Among 12 crystals that contain titanium, we look for a band gap of 2.93 eV, to within 0.10 eV, running RPBE in GPAW 26.7.0 for one candidate after another.

Known values of the formation energy, from earlier calculations, for each candidate:

\begin{tabular}{lrr}
\hline
candidate & structure & formation energy (eV/atom) \\
\hline
TiTa2C3 & I4/mmm & -0.7748 \\
HfTiN2 & P4/mmm & -1.4705 \\
Sr2TiSnO6 & Fm-3m & -2.4558 \\
TiO2 & P3\_121 & -2.9119 \\
TiCoNiMo & F-43m & -0.0309 \\
Mg2TiSiO6 & R3 & -2.5802 \\
TiSiO4 & Cmmm & -2.5046 \\
TiVC2 & P4/mmm & -0.6498 \\
TiSi2O6 & C222 & -2.6611 \\
BaSrTiSnO6 & F-43m & -2.4336 \\
TiAlCoMo & F-43m & -0.0346 \\
TiPb2O6 & C222 & -1.2567 \\
\hline
\end{tabular}

Guiding the choice is a trend from earlier results for crystals that contain titanium: those with a higher formation energy mostly have a smaller band gap.

A first calculation, for TiO2, returns 3.30 eV. That is too high, so a crystal with a higher formation energy is next: TiSi2O6, whose formation energy is −2.6611 eV/atom. It gives 4.03 eV. Contrary to the rule of thumb, TiSi2O6 takes the result away from the target, showing that formation energy is not the whole story. Searching continues. Since the result exceeds the target, BaSrTiSnO6 follows, with a higher formation energy of −2.4336 eV/atom, and yields 2.71 eV. Drawing a straight line through the last two points suggests a formation energy of roughly −2.4715 eV/atom, so Sr2TiSnO6 (−2.4558 eV/atom) is next. It gives 2.95 eV. This is the crystal that was looked for. It meets 2.93 eV, and the search needed four runs.